The question here is which of 16 crystals of three elements has a mean nearest-neighbour distance of 2.0075 Å, within 0.0400 Å. The mean nearest-neighbour distance is calculated with PBEsol+D3(BJ) in SIESTA, one candidate at a time. The candidates and their known mean atomic mass are these:

| candidate | mean atomic mass (u) |
|---|---|
| In3Sb2As (I-4m2) | 110.48 |
| MgCd5Te6 (Pm) | 112.66 |
| MgZn2O3 (P-3m1) | 33.84 |
| Al5Sb2As3 (Cm) | 60.32 |
| ZnGeN2 (R3m) | 41.51 |
| SnSiO4 (Pmmm) | 35.13 |
| HgAl2Se4 (I-4) | 81.49 |
| KLaTe2 (R-3m) | 108.30 |
| CaSO4 (F-43m) | 22.69 |
| MgGeN2 (R3m) | 31.24 |
| Zn4SeS3 (P-43m) | 54.58 |
| CdSnO3 (R32) | 55.82 |
| GaInN2 (P3m1) | 53.14 |
| Na2MgSe2 (P-4m2) | 45.65 |
| Li4SO (P-43m) | 12.64 |
| Zn5Se2S3 (R3m) | 58.10 |

Earlier results for crystals of three elements show that those with a higher mean atomic mass mostly have a larger mean nearest-neighbour distance. This guides the choice of the next candidate. We begin with CaSO4, which gives 1.6072 Å. This is too low, so we turn to a crystal with a higher mean atomic mass: GaInN2, with 53.14 u. It gives 1.9933 Å. This is the crystal we wanted, and the search ended after two runs.